We want a crystal with an elastic constant C12 of 148.09 GPa, give or take 7.00 GPa, from a set of 13 crystals of space group P-3m1. Each candidate gets its own PBEsol calculation in VASP 6.6.1.

We have the mean nearest-neighbour distance for all candidates from earlier calculations. They are listed here.

| candidate | mean nearest-neighbour distance (Å) |
|---|---|
| Lu2InN3 | 2.34 |
| Al2GaInO6 | 1.92 |
| ScAl2GaO6 | 1.90 |
| Y2InN3 | 2.38 |
| WMo3N4 | 2.15 |
| Ti2NCl | 2.22 |
| TaMo2C2N | 2.16 |
| ScAl2InO6 | 1.92 |
| MnFeTe2 | 2.62 |
| Nb4Al2CN | 2.33 |
| HfW2C3 | 2.19 |
| Mg3Bi2 | 2.96 |
| KAu3Se2 | 2.64 |

In earlier results for crystals of space group P-3m1, the elastic constant C12 was mostly lower where the mean nearest-neighbour distance was larger. This helps decide which candidate to try.

First up is ScAl2GaO6, with an elastic constant C12 of 173.78 GPa. That is above the target. A crystal with a larger mean nearest-neighbour distance should help, so ScAl2InO6 (1.92 Å) is next, giving 150.38 GPa. That matches 148.09 GPa within the tolerance, so this is our crystal.